Here is how I searched 11 crystals that contain tungsten for a maximum zone-centre phonon frequency without LO shift of 843 cm⁻¹, to within 20 cm⁻¹. Each candidate was calculated separately with MACE-MPA-0 in MACE 0.3.16.

From earlier calculations, the mean nearest-neighbour distance of each candidate is already known:

| candidate | structure | mean nearest-neighbour distance (Å) |
|---|---|---|
| Zr2V3W4Mo | Cmm2 | 2.6484 |
| Sc2WN2O2 | P-6m2 | 2.1082 |
| TiTaCo9W | P4mm | 2.5363 |
| W3Si5Ge | Fmm2 | 2.6049 |
| WP | I4_1md | 2.4435 |
| AlW7 | Cmmm | 2.7115 |
| TaW2N3 | P-62c | 2.1827 |
| WTeO6 | Pmma | 1.9181 |
| Nb2RuWC4 | Pmm2 | 2.2060 |
| W6Mo | C2/m | 2.7442 |
| WSnO4 | P4/mmm | 2.1824 |

Earlier results for crystals that contain tungsten show that those with a larger mean nearest-neighbour distance mostly have a lower maximum zone-centre phonon frequency without LO shift, so I used that to guide my choice.

1. The first candidate was TaW2N3. Its maximum zone-centre phonon frequency without LO shift is 522 cm⁻¹.
2. As the last result was too low, the search moved to a smaller mean nearest-neighbour distance and took WTeO6 (1.9181 Å), giving 935 cm⁻¹.
3. The result exceeded the target, and a candidate with a larger mean nearest-neighbour distance was chosen, Sc2WN2O2 at 2.1082 Å. This gave 598 cm⁻¹.

After three runs, I have to stop the search without a match. Going by the results so far and the rule I used to pick candidates, the crystal we want should have a mean nearest-neighbour distance between 1.9181 Å and 2.1082 Å, but none of the candidates I haven't tried yet falls in that range. The closest I got was WTeO6's, at 935 cm⁻¹.